The task is to find, among 10 crystals of three elements, one with an effective electron mass of 0.47 mₑ to within 0.02 mₑ. Candidates are calculated one by one with PBE in SIESTA.

The table below lists the band gap for each candidate, taken from earlier calculations.

| candidate | structure | band gap (eV) |
|---|---|---|
| Zr3HfS8 | Pmm2 | 0.808 |
| MgHfO3 | Cmce | 3.259 |
| LaTaO4 | Cmc2_1 | 3.310 |
| HfZnO3 | R3c | 3.535 |
| YCuO2 | R-3m | 2.590 |
| Si2PbN4 | I-42d | 0.824 |
| MgZn5O6 | P3m1 | 1.147 |
| ZnSiO3 | Imm2 | 2.408 |
| RbK3H4 | Pm-3m | 3.096 |
| RbInTe2 | I4/mcm | 1.047 |

The choice is guided by earlier results for crystals of three elements, in which a larger band gap is mostly accompanied by a larger effective electron mass.

The first calculation, for RbInTe2, yields 0.31 mₑ. With the result below the target, MgZn5O6 follows, having a band gap of 1.147 eV, which is larger. Its result is 0.19 mₑ. The value for MgZn5O6 departs from the target rather than approaching it, so the band gap is only a partial guide. With the result below the target, ZnSiO3 follows, having a band gap of 2.408 eV, which is larger. Its result is 0.31 mₑ. The result falls short of the target. The next candidate is therefore RbK3H4, whose band gap is larger at 3.096 eV, and it yields 0.48 mₑ. As the value meets the target of 0.47 mₑ within the tolerance, the search ends with this crystal.